TiO2 (P4_2/mnm): biaxial strain in the (110) plane required for a target band gap

The task is to find the biaxial strain in the (110) plane that brings the band gap of TiO2 (P4_2/mnm) to 3.357 eV, within 0.020 eV, with G0W0@PBE calculations in VASP 6.6.1. All structures used here had previously been relaxed with LDA. Runs could be performed at -3, -1.5, 0, +1.5 and +3 % and at no other settings.

The first run, at 0 %, gives 3.200 eV.

Since the value is too low and one run leaves the direction open, the next run is at -1.5 %, giving 3.305 eV.

The step moved toward the target without reaching it. Going further, to -3 %, gives 3.365 eV.

The result meets the target of 3.357 eV within the tolerance, so the search stops here.

An interpolation between the runs places exactly 3.357 eV at about -2.80 %.